Target: a mean nearest-neighbour distance of 2.757 Å (within 0.002 Å) for WMoTe4 (single layer). The biaxial strain in its plane is varied and each setting is calculated with PBE in Quantum ESPRESSO 7.5. The answer is limited to the computed settings, which are -2.4, -1.2, 0, +1.2 and +2.4 %.

First run: 0 %, giving 2.739 Å. The current result is too low, and stretching a crystal usually moves its atoms apart. The search therefore moves to +1.2 %. This gives 2.747 Å. By linear estimate from the last two runs, the target lies near +2.7 %. The run at +2.4 %, the closest setting available, gives 2.756 Å. With this run the target of 2.757 Å is reached within the tolerance, after three runs in all.